**Searching crystals of space group Cm that contain nitrogen for a crystal with a target effective electron mass**

The task was to identify, among 11 crystals of space group Cm that contain nitrogen, a crystal with an effective electron mass of 0.337 mₑ ± 0.030 mₑ. I calculated candidates one by one using PBEsol in GPAW.

The band gap of each candidate is known from earlier calculations and is listed below.

```
candidate	band gap (eV)
La3Al3N2O6	2.4
Y3Sc2InN6	0.6
YScIn2N4	1.2
AlInB6N8	1.9
Sc3AlInN5	1.1
Y3Al3In2N8	1.2
GePbN2O	0.5
YScC3N6	2.0
Sc2Al3InN6	1.7
LuScC3N6	1.9
SiGeSn2N4	0.6
```

Earlier results for crystals of space group Cm that contain nitrogen link the two properties: a larger band gap mostly means a larger effective electron mass. I pick the candidate accordingly.

I began with YScC3N6, whose effective electron mass I calculated as 0.879 mₑ. Since the value exceeds the target, I took GePbN2O, whose band gap is smaller at 0.5 eV. The result was 0.239 mₑ. Since the value falls short of the target, I took Y3Sc2InN6, whose band gap is larger at 0.6 eV. The result was 0.338 mₑ. This is the crystal the search was meant to find, and no further candidates need checking.